Finding the biaxial strain in its plane that gives MoBr2O2 (single layer) the ionisation energy we want

We run GPAW with PBEsol on MoBr2O2 (single layer) and change the biaxial strain in its plane until the ionisation energy lands on 6.985 eV, within 0.004 eV. We don't relax the structures in these runs. That step uses PBE, a different method, and happens first. Here the calculations cover -0.5, 0, +0.5 and +1 % and no other settings.

Running first at 0 %, we get 6.956 eV. That lands below the target. To see which way to go, we run a second time at +1 % and get 7.011 eV. The linear estimate from the last two runs puts the target at about +0.53 %. So we go to +0.5 %, the nearest setting we have, which gives 6.984 eV. We are within the tolerance now, so we can stop. In total it takes three runs.